Which of 15 crystals that contain sodium has an elastic constant C44 of 24.4 GPa, within 2.0 GPa? Candidates are calculated one after another with MACE-MPA-0 in MACE. The table lists the formation energy for each candidate, known from earlier calculations.

\begin{tabular}{lrr}
\hline
candidate & structure & formation energy (eV/atom) \\
\hline
NaNbO3 & R3c & -2.5857 \\
Na2SO & P31m & -1.1209 \\
BaNaNbSnO6 & F-43m & -2.4461 \\
Na2TeO & P31m & -1.0463 \\
NaNb2BiO6 & P4mm & -2.1818 \\
NaLiS2 & P3m1 & -0.8602 \\
NaBiO3 & R3c & -1.2547 \\
NaLi6BiO6 & R-3m & -1.7677 \\
NaH & rock salt & -0.2584 \\
NaLi3Nb4N8 & R-3m & -0.8522 \\
Na2Mn2BiAs & P4mm & -0.1522 \\
NaLiFe2P2 & P4mm & -0.5661 \\
Na2Li2Ta3NbO12 & R3 & -2.7704 \\
NaLiTi4O8 & F-43m & -2.9384 \\
Na2CdSnO4 & P-6m2 & -1.4812 \\
\hline
\end{tabular}

Within crystals that contain sodium, earlier results link a higher formation energy to a lower elastic constant C44 in most cases, which guides the choice of candidates.

For NaH, the first candidate, the calculation gives 18.7 GPa. With the result too low, NaLiFe2P2 is chosen for its lower formation energy of −0.5661 eV/atom. It returns 25.8 GPa. Here the crystal that was looked for is found, and no further candidates are needed.